## Finding a crystal with a chosen minimum direct gap among crystals that contain aluminium

Which of 11 crystals that contain aluminium has a minimum direct gap of 3.6 eV, within 0.1 eV? We calculate the minimum direct gap for one candidate at a time. Each run uses r2SCAN in GPAW. Before these calculations, all structures were relaxed with PBE.

We already have the mean atomic mass of each candidate. The table shows these values.

| candidate | mean atomic mass (u) |
|---|---|
| AlGaO3 (R-3c) | 28.9 |
| GaAlSb2 (R3m) | 85.1 |
| AlGa2InP4 (Cm) | 50.6 |
| AlGaSb2N4 (Pm) | 49.5 |
| AlGa2P2N (Imm2) | 40.4 |
| GaAlN2 (Pmn2_1) | 31.2 |
| Al3Ga5As8 (P3m1) | 64.3 |
| Al3Ga2As2P3 (Cm) | 46.3 |
| AlInSe3 (R32) | 75.7 |
| AlIn2As3 (P3m1) | 80.2 |
| Al2SbP (R3m) | 51.7 |

Earlier data on crystals that contain aluminium help here. In these, the minimum direct gap is mostly smaller where the mean atomic mass is higher. This tells us which candidate to try.

AlIn2As3 is calculated first. Its minimum direct gap is 0.5 eV. Too low. We move to a lower mean atomic mass and choose AlGaO3 (28.9 u). The result is 3.5 eV. This is the crystal we were looking for. The search stops here.